Determination of the biaxial strain in the (001) plane that sets the mean nearest-neighbour distance of K3TaNb2O9 (Cmmm)

Calculations with PBEsol in VASP 6.6.1 determine which biaxial strain in the (001) plane brings the mean nearest-neighbour distance of K3TaNb2O9 (Cmmm) to 2.144 Å, within 0.001 Å. The available settings are restricted to -0.8, 0, +0.8 and +1.6 %.

Starting point: +0.8 %, with a result of 2.164 Å.
−0.8 % is chosen next because the value so far is too high and stretching a crystal usually moves its atoms apart. It gives 2.144 Å.
The value is within the tolerance. The search ends.